Which of 10 crystals that contain selenium has a minimum direct gap of 4.02 eV, within 0.08 eV? We calculated the minimum direct gap one candidate at a time with PBE in FLEUR MaX-R8.1. Before the calculations, the structures were relaxed with a different method, PBEsol.

For each candidate the mean atomic mass was known beforehand, as the table shows.

| candidate | structure | mean atomic mass (u) |
|---|---|---|
| Pb4SeS3 | Pm-3m | 125.49 |
| ScZn2Se3F | P-6m2 | 61.66 |
| K2Se | antifluorite | 52.39 |
| MgCdSe2 | R-3m | 73.66 |
| Mg2ZnCdSe4 | C2/m | 67.79 |
| Cd4Se3S | Cm | 89.83 |
| GeSnTeSe | R3m | 99.48 |
| ZnCdTeSe | R3m | 96.09 |
| Zn2CdTe2Se | P3m1 | 96.22 |
| BeSe | wurtzite | 43.99 |

For crystals that contain selenium, earlier results show a smaller minimum direct gap mostly where the mean atomic mass is higher, so this trend guides the search. The search began with K2Se, with a result of 2.36 eV. As this falls short of the target, we moved to BeSe, a crystal with a lower mean atomic mass (43.99 u), which gives 4.04 eV. The target, 4.02 eV, is thus matched within the tolerance, and the search ends with this crystal after two runs.